The following question is considered: at which strain along [001] under uniaxial stress is a volume per atom of 32.722 Å³ obtained for Mg2ZnCdTe4 (Cm), within 0.009 Å³? It is answered by calculations with r2SCAN in VASP. The settings open to calculation are restricted to -1.5, -1, -0.5 and 0 %.

The starting point is 0 %, for which 32.781 Å³ is found.

Because the current result is too high and stretching a crystal usually gives it more volume, the search proceeds to −1 %. The value found there is 32.661 Å³.

If the last two runs are joined by a straight line, the target is reached at about −0.49 %. The nearest setting that can be used is −0.5 %, where the value is 32.723 Å³.

Since this falls within the tolerance, the search is complete, three runs having been made.